Our target is a change in volume per atom of -1.5 %, with a tolerance of 0.1 %, somewhere among 13 point defects in crystals that contain selenium. We calculate the candidates one by one with PBE+D3(BJ) in VASP 6.6.1. Earlier calculations have already provided the distance to the site's neighbours of these candidates. They are listed here.

<table>
<tr><th>candidate</th><th>crystal structure</th><th>defect</th><th>mean distance to neighbours (Å)</th></tr>
<tr><td>Hf2TeSe3</td><td>P3m1</td><td>Sb-doped, cell of 24 atoms</td><td>2.8871</td></tr>
<tr><td>Mo2TeSe3</td><td>Pmn2_1</td><td>Sb-doped, cell of 24 atoms</td><td>2.8350</td></tr>
<tr><td>TaMo3Se2S6</td><td>Pm</td><td>8.33% As</td><td>2.5894</td></tr>
<tr><td>TaNbTe2Se2</td><td>P-6m2</td><td>Al-doped, cell of 24 atoms</td><td>2.6285</td></tr>
<tr><td>HfSeS</td><td>P3m1</td><td>Y-doped, cell of 27 atoms</td><td>2.7397</td></tr>
<tr><td>ZrHfSe3S</td><td>P3m1</td><td>Bi-doped, cell of 24 atoms</td><td>3.0295</td></tr>
<tr><td>VMoSe2S2</td><td>P3m1</td><td>P-doped, cell of 24 atoms</td><td>2.4188</td></tr>
<tr><td>BiSb3Te5Se</td><td>R3m</td><td>I-doped, cell of 40 atoms</td><td>3.2021</td></tr>
<tr><td>Hf4TeSe6S</td><td>Pm</td><td>Cl-doped, cell of 24 atoms</td><td>2.6672</td></tr>
<tr><td>TaWTe2Se2</td><td>P3m1</td><td>S-doped, cell of 24 atoms</td><td>2.4478</td></tr>
<tr><td>NbWSe2S2</td><td>P-6m2</td><td>Mo-doped, cell of 24 atoms</td><td>2.4359</td></tr>
<tr><td>Sb2TeSe2</td><td>R3m</td><td>14.3% Bi, +2% biaxial strain in the (0001) plane</td><td>3.0299</td></tr>
<tr><td>Al2SeS</td><td>P-6m2</td><td>Hg-doped, cell of 32 atoms</td><td>2.5902</td></tr>
</table>

The search is guided by a trend seen in earlier results for point defects in crystals that contain selenium. Those with a larger distance to the site's neighbours mostly also have a larger change in volume per atom.

The search begins with Hg-doped Al2SeS, whose change in volume per atom is -0.2 %. The target lies below this result, so the search continues with P-doped VMoSe2S2, which has a smaller distance to the site's neighbours of 2.4188 Å. It yields -1.9 %. A linear estimate based on the last two results points to a distance to the site's neighbours of about 2.4591 Å. The nearest candidate still available is S-doped TaWTe2Se2, with 2.4478 Å. It gives -1.5 %. Its result is within the tolerance, so the search stops here with this crystal as the answer.